The aim is to find, among 12 crystals that contain aluminium, one with a band gap of 1.29 eV within 0.20 eV. Candidates are calculated one at a time with mBJ in VASP. The crystal structures had been relaxed beforehand with a different method, r2SCAN. The mean atomic mass is already known for each candidate and is listed below.

| candidate | structure | mean atomic mass (u) |
|---|---|---|
| Sc3AlIn2N6 | C2/m | 39.63 |
| YAl2BiO6 | P-3m1 | 44.78 |
| LaLu5ScAlO12 | Cm | 63.88 |
| AlGa2In3Sb6 | P31m | 103.45 |
| ScAl3N4 | Pm | 22.74 |
| AlGaBN3 | P3m1 | 24.92 |
| AlIn5N6 | P-4m2 | 57.09 |
| La2ScAlSe6 | P4/mmm | 82.36 |
| Al2BN3 | P3m1 | 17.80 |
| AlInAsP | Pm | 61.92 |
| La2ScAlS6 | P4/mmm | 54.21 |
| AlGaIn2As4 | P-4m2 | 78.25 |

For crystals that contain aluminium, previous results indicate that the band gap is mostly smaller where the mean atomic mass is higher. Candidates are chosen accordingly. The calculation for AlGaBN3, the first candidate, gives a band gap of 4.22 eV. As the value is above the target, LaLu5ScAlO12 is tried next, having a higher mean atomic mass (63.88 u). It yields 5.35 eV. Against the rule of thumb, LaLu5ScAlO12 lies further from the target. Other factors besides the mean atomic mass evidently play a part, and the search goes on. As the value is above the target, AlGa2In3Sb6 is tried next, having a higher mean atomic mass (103.45 u). It yields 0.38 eV. The value lies below the target. The next candidate has a lower mean atomic mass: La2ScAlSe6, at 82.36 u, which gives 0.76 eV. As the value is below the target, AlGaIn2As4 is tried next, having a lower mean atomic mass (78.25 u). It yields 1.17 eV. This lies within the tolerance of the target, and the crystal is the one looked for. The search ends after five runs.